Picking one of the crystals of space group I-4 to match a volume per atom

The aim is to find, among 11 crystals of space group I-4, one with a volume per atom of 20.106 Å³ (tolerance 0.600 Å³). Each candidate is calculated in turn with LAK in VASP. Candidates with their known mean atomic mass:

| candidate | mean atomic mass (u) |
|---|---|
| MgZnGe2As4 | 66.8 |
| Si2Ge4SnPb | 84.1 |
| AlGaCdSe4 | 75.0 |
| LiLaMo2O8 | 38.8 |
| Ca2WTeO8 | 43.3 |
| Cd2SnPbP4 | 84.3 |
| ZnAlGaSe4 | 68.3 |
| Sr2WTeO8 | 51.2 |
| Ba2WTeO8 | 59.5 |
| SnSiO4 | 35.1 |
| BeSeO4 | 25.3 |

The choice is guided by earlier results for crystals of space group I-4, where a higher mean atomic mass mostly came with a larger volume per atom.

1. The calculated volume per atom of Sr2WTeO8, the first candidate, is 15.052 Å³.
2. The result is too low. ZnAlGaSe4, whose mean atomic mass is 68.3 u and so higher, gives 25.238 Å³.
3. A linear estimate through the last two runs gives about 59.7 u in mean atomic mass. The closest candidate not yet run is Ba2WTeO8, at 59.5 u. It gives 17.243 Å³.
4. Linear estimate from the last two points: mean atomic mass about 62.7 u. Nearest candidate left: MgZnGe2As4 at 66.8 u. Result: 24.671 Å³.

Nothing found. Going by the data collected and the rule the search follows, the window for mean atomic mass is 59.5 u to 66.8 u, and no remaining candidate sits inside it. The nearest value came from Ba2WTeO8: 17.243 Å³.